### Searching crystals of space group Pm for a target formation energy

Here there are 11 crystals of space group Pm, and the goal is the one whose formation energy comes to −0.450 eV/atom, within 0.030 eV/atom. Each candidate is calculated separately with PBEsol, using VASP.

The earlier calculations give us the volume per atom of every candidate, as the table shows:

```
candidate,volume per atom (Å³)
CoPd2PtSi4,13.8
Sc3Al3B2N8,10.6
PtIr3Si3Ge,14.6
Zn4Cd4Te5Se3,28.7
ZrNb2PdSi4,15.5
Al2GaInAsP3,22.1
Ni8Si7Ge,12.0
TiSi2SnO8,9.5
Y2ScIn5N8,12.8
Ta3NiSi4,14.4
Ga7BN8,10.5
```

What guides the choice is a trend in earlier results for crystals of space group Pm: where the volume per atom is larger, the formation energy is mostly higher too.

Our first pick is TiSi2SnO8. It comes out at −2.542 eV/atom.

The value is too low. The next choice is therefore Zn4Cd4Te5Se3, which has a larger volume per atom of 28.7 Å³, and its result is −0.451 eV/atom.

So this is the crystal we were looking for.